A crystal with a prescribed density of states near the Fermi level from among films with (001) faces that contain silicon

Among 10 films with (001) faces that contain silicon, I looked for one with a density of states near the Fermi level of 0.50 states/eV per atom within 0.01 states/eV per atom, calculating the density of states near the Fermi level with r2SCAN in the unnamed code for one candidate at a time. The following table gives the previously calculated mean nearest-neighbour distance for each candidate.

| candidate | crystal structure | film | mean nearest-neighbour distance (Å) |
|---|---|---|---|
| TiSi2(001) | – | 11 Å, Ti at the surface | 2.5108 |
| Ni2SiGe(001) | P2_1 | 9.2 Å | 2.2877 |
| Ti3Ta2Si10(001) | – | 11 Å, Ta at the surface | 2.5448 |
| HfTa2Si6(001) | C222 | 13.3 Å | 2.5766 |
| Zr3Hf4TiSi8(001) | – | 12 Å, Ti at the surface | 2.5372 |
| NiSi(001) | – | 11 Å, Ni at the surface | 2.2601 |
| ZrHfSi2(001) | – | 12 Å, Zr at the surface | 2.5452 |
| CoNiSi2(001) | P2_1 | 13.4 Å | 2.2937 |
| NiPdSi2(001) | P2_1/m | 5.9 Å | 2.3024 |
| AlPd16Si(001) | – | 8 Å, Si at the surface | 2.5380 |

The choice of candidates was guided by earlier results for films with (001) faces that contain silicon, in which a larger mean nearest-neighbour distance was mostly accompanied by a higher density of states near the Fermi level. My first calculation was for NiSi(001), giving 0.35 states/eV per atom. With the result too low, I selected NiPdSi2(001), which has a larger mean nearest-neighbour distance of 2.3024 Å. It yielded 0.50 states/eV per atom. This crystal is therefore the one I was looking for.